**Screening elemental crystals by elastic constant C44**

Which of 11 elemental crystals has an elastic constant C44 of 24.25 GPa, to within 3.00 GPa? The elastic constant C44 is calculated with CHGNet 0.3.0 in the chgnet package, one candidate at a time. Each candidate has a known mean nearest-neighbour distance from earlier calculations. They are as follows.

```
candidate  structure  mean nearest-neighbour distance (Å)
S              Pm-3m                                2.563
C            diamond                                1.547
Y                fcc                                3.598
Pt               fcc                                2.812
Al               hcp                                2.827
Nb               bcc                                2.884
Te             Pm-3m                                3.193
In               bcc                                3.319
La               hcp                                3.765
Fe               bcc                                2.466
Ac               fcc                                4.006
```

Among elemental crystals, a larger mean nearest-neighbour distance has mostly gone with a lower elastic constant C44 in earlier results. The search uses this as a guide, within elemental crystals.

1. Starting with Fe, the result is 78.41 GPa.
2. Too high. The next candidate should have a larger mean nearest-neighbour distance, so Al (2.827 Å) is tried. It gives 9.02 GPa.
3. A straight line through the two latest results meets the target at a mean nearest-neighbour distance of about 2.748 Å. Pt (2.812 Å) is the nearest still untried, and it gives 41.16 GPa.

The search stops here without a result. The target was 24.25 GPa. Going by the rule and the values gathered, the mean nearest-neighbour distance should lie between 2.812 Å and 2.827 Å, yet no candidate still to be tried falls within those bounds. Al came closest, at 9.02 GPa.